The task is to find the pressure that gives ZrN (rock salt) a mean nearest-neighbour distance of 2.3048 Å. The result may differ from the target by 0.0010 Å. Each run uses RPBE in SIESTA. Runs can be carried out at 0, 2.5, 5, 7.5 and 10 GPa and at no other settings.

The first run is at 10 GPa. It gives 2.2840 Å. At this point the value is too low. The relevant fact is that pressure usually brings the atoms closer together. This points to 7.5 GPa as the next setting. The run gives 2.2914 Å. By a linear estimate, the target lies at about 3.0 GPa. We take the nearest available setting, 2.5 GPa. The result is 2.3052 Å. This is within the tolerance of the target. The search stops here.